This section looks for the strain along [010] under uniaxial stress that gives TaGa (Cmmm) a density of 12.481 g/cm³, allowing a tolerance of 0.010 g/cm³. The calculations were carried out with PBE in GPAW. Because the available runs cover just -3, -1.5, 0, +1.5 and +3 %, the question can only be answered to the resolution of these settings.

The first run, at 0 %, gives 12.370 g/cm³. It is known that stretching a crystal usually lowers its density. As the result up to this point was too low, this pointed towards -1.5 %, which gave 12.427 g/cm³. A linear estimate from the last two runs puts the target at roughly -2.9 %, so the next run was at -3 %, the closest setting available. It gives 12.478 g/cm³. Since this is within the tolerance, the search stopped at this point, having taken three runs.